A Debye temperature of 289 K, within 20 K, was sought among 15 crystals that contain titanium by calculating one candidate at a time with PET-OMat-S in UPET. The volume per atom of each candidate, as known from earlier calculations, is listed in the following table.

| candidate | volume per atom (Å³) |
|---|---|
| Ti4MoAs4C (P3m1) | 15.51 |
| ZrTiCo4Si4 (C2/m) | 13.21 |
| TiTaO4 (Pmn2_1) | 11.48 |
| TiAl2Pt (P4/mmm) | 15.51 |
| Ti2TaRu3 (P4/mmm) | 15.06 |
| ZrTi2N3 (Immm) | 10.55 |
| TiZnO3 (R-3) | 10.70 |
| TiW2MoSi8 (Cmmm) | 13.73 |
| Ti5Co (R-3m) | 16.06 |
| Ti2AlMo (P4/mmm) | 16.20 |
| TiTa8AlC6 (P-6m2) | 13.07 |
| HfTiTe2 (P-62m) | 22.65 |
| Ti3Co4Pt (R-3m) | 12.93 |
| TiVN2 (P4/mmm) | 9.22 |
| Ti4Pd7Ge6 (Im-3m) | 16.00 |

In the search, use was made of the tendency, seen in earlier results for crystals that contain titanium, of a larger volume per atom to go mostly with a lower Debye temperature. First, ZrTiCo4Si4 was calculated, yielding a Debye temperature of 526 K. Too high a result led to the choice of a crystal with a larger volume per atom, namely Ti5Co (16.06 Å³), which yielded 434 K. A crystal with a larger volume per atom was needed after this high value, and Ti2AlMo, at 16.20 Å³, was calculated, giving 419 K. As the value exceeded the target, HfTiTe2, whose volume per atom is larger at 22.65 Å³, was calculated next and gave 308 K. With this, the sought crystal was found after four runs in total.